The question is at which share of Al replaced by In the density of Al4GaSb5 (Imm2) reaches 4.834 g/cm³, within 0.050 g/cm³. We answer it with PBE+D4 calculations in CP2K. No settings other than 0, 25, 50, 75 and 100 % can be used for a run.

The first run, at 50 %, gives 5.095 g/cm³. Too high. To learn the direction, we make a second run at 75 %, which yields 5.345 g/cm³. A straight line through the last two runs reaches the target at about 24 %. The nearest available setting is 25 %, which gives 4.803 g/cm³. The target is reached within the tolerance after three runs, and the search is complete.